Which pressure gives Ga2TeSe (P-6m2) a change in volume per atom of -3.03 %, to a tolerance of 0.30 %? Runs with LDA in GPAW 26.7.0 settle the question. Only the settings 1, 2, 3 and 4 GPa may be used for the runs.

The first calculation, at 3 GPa, yields -7.19 %. With the value too low and only one run available, the direction is unknown, and a second run at 2 GPa returns -5.32 %. From the last two runs, a linear estimate puts the target at about 0.8 GPa. At 1 GPa, the nearest setting to this, the result is -3.03 %. This falls within the tolerance of the target, so the search ends.